## Searching crystals that contain niobium for a wanted transverse speed of sound

Among 10 crystals that contain niobium, we look for one that reaches a transverse speed of sound of 3.2 km/s, within 0.1 km/s, calculating each candidate with PET-MAD-S 1.6 in UPET. Earlier calculations give the mean nearest-neighbour distance of each candidate, as the following table lists.

| candidate | structure | mean nearest-neighbour distance (Å) |
|---|---|---|
| ZrNbC2 | P4/mmm | 2.2911 |
| NbRe3Te4S4 | R3m | 2.4954 |
| SrNbO3 | cubic perovskite | 2.1867 |
| TiNbSi2 | R-3m | 2.5332 |
| NbRu2 | I4/mmm | 2.6555 |
| Nb2Mo2CN3 | P3m1 | 2.1776 |
| Ta2Nb2CN3 | Cm | 2.1488 |
| Hf4NbN5 | I4/mmm | 2.2281 |
| Ta2Nb2CN3 | Cmmm | 2.1606 |
| Hf3Nb3CN5 | P2/m | 2.2125 |

Among crystals that contain niobium, a larger mean nearest-neighbour distance mostly goes with a lower transverse speed of sound, as earlier results show. The search uses this to choose its candidates.

Starting with Nb2Mo2CN3, we find a transverse speed of sound of 4.6 km/s. A larger mean nearest-neighbour distance should bring the value down, so we try TiNbSi2 (2.5332 Å) and find 3.3 km/s. This value meets the target of 3.2 km/s, so the search has found its crystal.